## Crystals of space group R3m that contain sulfur: search for a given band gap

The question was which of 9 crystals of space group R3m that contain sulfur has a band gap of 1.439 eV, within 0.090 eV. We calculated the band gap for one candidate at a time with TPSS in VASP. The structures used here had been relaxed beforehand with r2SCAN. Each candidate's mean atomic mass was available before the search:

| candidate | mean atomic mass (u) |
|---|---|
| Cd2SnPb2S5 | 92 |
| ZnS | 49 |
| CuSbS2 | 62 |
| Mg8Se5S3 | 43 |
| Ge4SnTe2S3 | 76 |
| Zn8Se5S3 | 63 |
| CdPbTeS | 120 |
| Cd8Se5S3 | 87 |
| CdHg3S4 | 105 |

Among crystals of space group R3m that contain sulfur, a higher mean atomic mass had mostly gone with a smaller band gap in earlier results, and we chose candidates accordingly.

For CdHg3S4, the first candidate, the result was 0.000 eV.

Too low. The next candidate, Zn8Se5S3, had a lower mean atomic mass of 63 u and came out at 1.570 eV.

The value was above the target. We moved to a higher mean atomic mass and took Ge4SnTe2S3 (76 u), which gave 0.359 eV.

The search was closed after three runs without finding a suitable crystal. To reach 1.439 eV, the mean atomic mass would have had to lie between 63 u and 76 u, going by the rule and the results obtained. The untried candidates all fell outside this range. The closest value recorded was 1.570 eV, for Zn8Se5S3.